The question was at which share of N replaced by C the volume per atom of TaNbN2 (Pm) reached 11.63 Å³, within 0.03 Å³. I answered it with calculations using PBE in VASP 6.6.1. Only the settings 0, 16.7, 66.7, 83.3 and 100 % were available for runs, so I could not check anything in between.

Starting at 83.3 %, I got 12.03 Å³. Too high, and one point was not enough to know the direction. A second run at 100 % gave 12.14 Å³. A straight line through the last two runs reached the target at about 23 %. The nearest available setting was 16.7 %, which gave 11.65 Å³. At 16.7 % the result was 11.65 Å³, which met the target of 11.63 Å³. That made three runs altogether.